### Screening crystals of space group Fd-3m that contain oxygen for a set value of Young's modulus

We look for a crystal among 10 crystals of space group Fd-3m that contain oxygen with a Young's modulus of 122 GPa, to within 7 GPa. Each run covers one candidate, with SevenNet-l3i5 in SevenNet.

Earlier calculations have already provided the formation energy of every candidate:

```
candidate  formation energy (eV/atom)
Sc2Sn2O7                       -2.388
Sc2Ti2O7                       -3.176
La2Zr2O7                       -3.470
Cd2Ru2O7                       -0.971
SnO2                           -1.447
LiReO4                         -1.779
TiO2                           -3.025
Lu2Zr2O7                       -3.399
Sc2Hf2O7                       -3.335
Sc2Zr2O7                       -3.174
```

Among crystals of space group Fd-3m that contain oxygen, a higher formation energy has mostly gone with a lower Young's modulus in earlier results, and the choice follows this.

1. The first candidate is Lu2Zr2O7, with a Young's modulus of 217 GPa.
2. This is too high, so next is a crystal with a higher formation energy: Sc2Sn2O7, with -2.388 eV/atom. It gives 210 GPa.
3. Since the value is too high, we pick SnO2, whose formation energy is higher at -1.447 eV/atom. The result is 119 GPa.

That matches the target of 122 GPa, so this crystal is the one sought. The search ends after three runs.